The biaxial strain in the (001) plane at which SrHfAl2O6 (Imm2) reaches a target volume per atom

The task is to set the biaxial strain in the (001) plane so that the volume per atom of SrHfAl2O6 (Imm2) is 10.74 Å³, give or take 0.03 Å³. We use MACE-MPA-0 calculations in MACE. Only the following settings are possible for the runs: -1.6, -0.8, 0, +0.8 and +1.6 %.

The first run is at +1.6 %. It gives 10.86 Å³.
The result was too high, so the setting had to change. From physics, stretching a crystal usually gives it more volume. This points to 0 %, which gave 10.61 Å³.
A linear estimate from the last two runs gives about +0.83 %. The closest setting we have is +0.8 %. The run there gives 10.73 Å³.
This is within the tolerance of the target, so the search ends.